# Shear strain between [001] and [010] and the mean nearest-neighbour distance of Ta3Nb2Ru5 (P2/m)

This section asks one question. What shear strain between [001] and [010] gives Ta3Nb2Ru5 (P2/m) a mean nearest-neighbour distance of 2.6294 Å, within 0.0030 Å? Runs with PET-OMat-S in UPET 0.3.1 settle it. The available settings are 0, +2.25, +4.5 and +6.75 %. No others can be used.

The search begins at +2.25 %, with a result of 2.6521 Å.

This is too high. One run does not show which way to go. So a second run is made at +4.5 %. It gives 2.6372 Å.

The direction was right, the step too short. A run at +6.75 % goes further and gives 2.6241 Å.

The search stops here with no match. The results for +4.5 % and +6.75 % enclose the target of 2.6294 Å, but neither is close enough. Of the two, +6.75 % is closer, with 2.6241 Å. A linear estimate puts the target at about +5.8 %.

The runs are collected below in the order in which they were done.

\begin{tabular}{lr}
\hline
strain (\%) & mean nearest-neighbour distance (Å) \\
\hline
2.25 & 2.6521 \\
4.5 & 2.6372 \\
6.75 & 2.6241 \\
\hline
\end{tabular}